### Search among crystals with the Heusler structure that contain gold for a given elastic constant C12

For 9 crystals with the Heusler structure that contain gold, the aim is to find one with an elastic constant C12 of 105.01 GPa (tolerance 4.00 GPa). The elastic constant C12 was obtained one candidate at a time, using PET-MAD-S 1.6 in UPET 0.3.1.

Values of formation energy known from earlier calculations are listed below for each candidate:

| candidate | formation energy (eV/atom) |
|---|---|
| CuAu2Bi | 0.2351 |
| GaCuAu2 | -0.0855 |
| ScAuPb2 | -0.0355 |
| Ca2AuP | -1.0191 |
| InCuAu2 | -0.0888 |
| Ba2AuP | -1.0846 |
| CuAuPt2 | 0.0762 |
| Sr2AuP | -1.0301 |
| ScAuHg2 | -0.3522 |

Earlier results for crystals with the Heusler structure that contain gold indicate that those with a higher formation energy mostly have a higher elastic constant C12, and the choice was guided by this.

1. For Sr2AuP, taken as the first candidate, 15.48 GPa is obtained.
2. As the result is below the target, ScAuHg2 was chosen next for its higher formation energy (-0.3522 eV/atom). This gives 82.44 GPa.
3. Taking the last two results as a straight line, the target corresponds to a formation energy of roughly -0.1237 eV/atom. InCuAu2 (-0.0888 eV/atom) is the nearest remaining candidate, and 116.65 GPa is obtained for it.

No crystal meeting the criterion was identified in three runs. The required formation energy is estimated to lie between -0.3522 eV/atom and -0.0888 eV/atom, judging from the results obtained and the rule followed in the search. None of the candidates not yet computed has a value in that range. The best result was recorded for InCuAu2: 116.65 GPa.